This entry searches 13 crystals of space group I4mm for a formation energy of -1.492 eV/atom, allowing a deviation of 0.100 eV/atom. Each candidate is calculated separately with PBE in VASP.

The mean nearest-neighbour distance of each candidate, known from earlier calculations, is listed in the table below.

| candidate | mean nearest-neighbour distance (Å) |
|---|---|
| Na6PbO5 | 2.27 |
| Zr3Hf2CN4 | 2.28 |
| TiCoNiSi6 | 2.36 |
| PtWGe | 2.62 |
| CoNiRuSi6 | 2.34 |
| AlBiTeO2 | 2.27 |
| LaNi2SiBi | 2.54 |
| Cu6PbO5 | 2.05 |
| Rb2TaNbO6 | 2.11 |
| Zr3Hf3WN7 | 2.24 |
| KLiTa2Al2Bi2O12 | 2.04 |
| Ti3Cu4W | 2.60 |
| CaTi2PbO6 | 1.98 |

The selection is guided by a trend found earlier for crystals of space group I4mm: those with a larger mean nearest-neighbour distance tend to have a higher formation energy. The search begins with Rb2TaNbO6. Its formation energy is calculated to be -2.573 eV/atom. As the result falls short of the target, the next candidate should have a larger mean nearest-neighbour distance. CoNiRuSi6, with 2.34 Å, gives -0.380 eV/atom. A straight line through the last two results places the target at a mean nearest-neighbour distance of about 2.22 Å. Of the remaining candidates, Zr3Hf3WN7 comes nearest (2.24 Å), and it gives -1.472 eV/atom. This crystal is the one sought, and the search concludes after three runs.